In this example we search 12 crystals of space group Cmmm for a density of states near the Fermi level of 0.53 states/eV per atom, allowing 0.03 states/eV per atom, and we calculate the density of states near the Fermi level of one candidate at a time with PBE in Elk 10.4.9. The crystal structures used here had been relaxed beforehand with PBEsol.

As a guide, the following table gives the known mean atomic mass of each candidate.

| candidate | mean atomic mass (u) |
|---|---|
| GaIn3 | 103.55 |
| AgW | 145.86 |
| CuIr | 127.88 |
| NbW | 138.37 |
| NbMo | 94.43 |
| ZrHfCo4Ge4 | 79.60 |
| AlGe | 49.81 |
| ZrW | 137.53 |
| AlIn | 70.90 |
| AlSi | 27.53 |
| VRe3 | 152.39 |
| TiTa | 114.41 |

Earlier results for crystals of space group Cmmm show that those with a higher mean atomic mass mostly have a higher density of states near the Fermi level, and this guides our choice among the candidates. Beginning with ZrW, we find a density of states near the Fermi level of 1.19 states/eV per atom. Since the result is too high, AlIn comes next. Its mean atomic mass of 70.90 u is lower. The calculation gives 0.46 states/eV per atom. A linear estimate from the last two results places the target near a mean atomic mass of 77.29 u. Among those left, ZrHfCo4Ge4 comes closest with 79.60 u, and the calculation gives 0.62 states/eV per atom. So the search comes to an end without finding the crystal. If the guiding rule holds, its mean atomic mass ought to lie between 70.90 u and 79.60 u, and the results gathered so far agree with that, but no candidate we have not yet tried has a mean atomic mass in this range. The closest value we obtained was 0.46 states/eV per atom, for AlIn.